Among 8 crystals of space group P-3m1 that contain carbon, one is sought whose density lies within 0.20 g/cm³ of 3.38 g/cm³. Each candidate is calculated in turn with rSCAN in VASP 6.6.1.

Known mean atomic mass of the candidates:

```
candidate,mean atomic mass (u)
K2PdC2,41.7
MgB2C2,14.0
MgTl2C2,91.4
Rb2PdC2,60.3
VMoC2,42.7
MgSc2C2,27.6
Na2PdC2,35.3
Cs2PdC2,79.3
```

The choice is guided by earlier results for crystals of space group P-3m1 that contain carbon: in most of them, a higher mean atomic mass is accompanied by a higher density.

MgB2C2 is calculated first, giving a density of 3.17 g/cm³. Below target. Next: MgSc2C2, higher mean atomic mass (27.6 u). Result: 3.44 g/cm³. The crystal sought has thus been found, and the search is complete.